For AlB2N3 (I-4m2), the aim was to find the biaxial strain in the (100) plane at which the isotopically pure lattice thermal conductivity at 300 K reaches 218 W/(m K), to within 2 W/(m K). The calculations were made with PBEsol in Quantum ESPRESSO. Please keep in mind that the runs are restricted to -1, -0.5, 0, +0.5 and +1 %.

At 0 %, the first calculation gave 203 W/(m K). This value is too low. As one run does not show which way to go, I tried -0.5 % next, which gave 211 W/(m K). On a straight line through the two latest runs, the target falls at about -0.94 %. The run at -1 %, the closest available, gave 222 W/(m K). The target of 218 W/(m K) falls between the results for the neighbouring settings -1 % and -0.5 %. Since neither result is within the tolerance, no setting qualifies. The best available is -1 %, with 222 W/(m K), and a linear estimate between the two results gives about -0.82 %.